## Screening crystals of three elements for a target effective hole mass

Which of 12 crystals of three elements has an effective hole mass of 1.139 mₑ, within 0.070 mₑ? The effective hole mass is calculated for one candidate at a time with mBJ in VASP 6.6.1. Structural relaxation preceded the calculations and was done with r2SCAN. For each candidate, earlier calculations provide the band gap:

```
candidate         band gap (eV)
Zn6Te5Se (P31m)           2.281
Sc3InN4 (P2_1/m)          1.742
Zn2HgS3 (R3m)             1.919
ZrSnS4 (Imma)             1.097
AlInO3 (R-3)              4.441
CdGeAs2 (I-42d)           0.568
In3TlS4 (I-42m)           0.685
Ga3InN4 (Cm)              2.029
Ga5InN6 (R3)              2.514
NbAlO4 (Cmmm)             2.347
V2Zn3O8 (Cmce)            3.407
Mg3Zn5O8 (Pm)             3.095
```

Earlier results for crystals of three elements show that those with a larger band gap mostly also have a larger effective hole mass. This guides the choice of candidates.

The first candidate is Ga5InN6, with an effective hole mass of 0.535 mₑ.

With the value below the target, V2Zn3O8 is tried next for its larger band gap of 3.407 eV. The result is 2.086 mₑ.

A straight line through the last two results puts the target at a band gap of about 2.862 eV. Of the candidates left, Mg3Zn5O8 comes nearest (3.095 eV), and it gives 1.305 mₑ.

In total, three runs were made. The results of those runs and the rule used to choose candidates suggest that the wanted crystal should have a band gap from 2.514 eV to 3.095 eV. No candidate left untried lies in that range. The closest result was 1.305 mₑ, for Mg3Zn5O8.